The question was which of 11 crystals that contain carbon comes to a minimum direct gap of 4.21 eV, within 0.10 eV. I calculated the minimum direct gap one candidate at a time with HSEsol in VASP. The geometries come from an earlier relaxation with PBEsol, not from these calculations.

Below is a table of the candidates with their mean atomic mass, known in advance.

| candidate | mean atomic mass (u) |
|---|---|
| TiSi2C3 (P3m1) | 23 |
| Si3GeC4 (Cm) | 26 |
| SiC (R3m) | 20 |
| TiSiC2 (P6_3mc) | 25 |
| Al6SeC3S2 (P31m) | 28 |
| CO2 (P6_222) | 15 |
| TiSiC2 (R3m) | 25 |
| TiSiC2 (P-4m2) | 25 |
| SiC (P3m1) | 20 |
| Al2CO (P-6m2) | 20 |
| Al4C3 (R-3m) | 21 |

The choice was guided by earlier results for crystals that contain carbon, where those with a higher mean atomic mass mostly have a smaller minimum direct gap. The first candidate was TiSiC2 (P-4m2), with a minimum direct gap of 1.54 eV. Being too low, the result pointed to a crystal with a lower mean atomic mass. That was SiC (R3m), at 20 u, with a result of 4.25 eV. This is therefore the crystal the search was meant to find, reached after two runs.